The aim is to find, among 15 crystals that contain sulfur, a crystal with a band gap of 0.787 eV within 0.090 eV. Candidates are calculated one after another with PBE in PySCF 2.15.1. The structures used here come from an earlier relaxation with PBEsol.

The candidates and their known values of the mean atomic mass are given below.

```
candidate,mean atomic mass (u)
LaNdS2 (P4/mmm),86.82
NdS (rock salt),88.15
WS2 (Pnma),82.65
Eu2SeS (P4/mmm),103.74
CaS (rock salt),36.07
MgZnS2 (P-4m2),38.45
Ag2GePbS4 (Fmm2),77.98
Cd6Te2Se3S (P3m1),99.89
GaAgTeS (P3m1),84.31
KLiS2 (P6_3/mmc),27.54
GeSnSb4S8 (Cm),66.78
SrHf2PbS6 (Amm2),84.42
Ag5PS4Cl2 (Amm2),64.12
CdZnS2 (P-4m2),60.48
IrSbS (Pca2_1),115.35
```

For crystals that contain sulfur, earlier results suggest that the mean atomic mass and the band gap tend to move in opposite directions. Candidates with a higher mean atomic mass are therefore expected to have a smaller band gap.

The search begins with MgZnS2. Its band gap is 2.628 eV. This is too high, so a crystal with a higher mean atomic mass is tried next: NdS, whose mean atomic mass is 88.15 u. It gives 0.000 eV. Next comes Ag2GePbS4, whose mean atomic mass of 77.98 u is closest to the linear estimate of 73.27 u. Its result is 0.811 eV. This crystal is the one that was looked for, and the search ends here.